Here's a search for the pressure at which Be (hcp) has a Young's modulus of 314 GPa (tolerance 2 GPa). All runs are PET-OMAD-S, done in UPET 0.3.1. Runs are limited to 0, 1.5, 3, 4.5 and 6 GPa, and no other settings are available.

I started at 4.5 GPa and got 322 GPa.

The value is above the target, but a single run doesn't show the direction. A second run at 6 GPa gives 328 GPa.

Going by a straight line through the previous two points, the target should be near 2.5 GPa. At 3 GPa, the nearest setting on offer, the result is 314 GPa.

That's within the tolerance, so the search is done.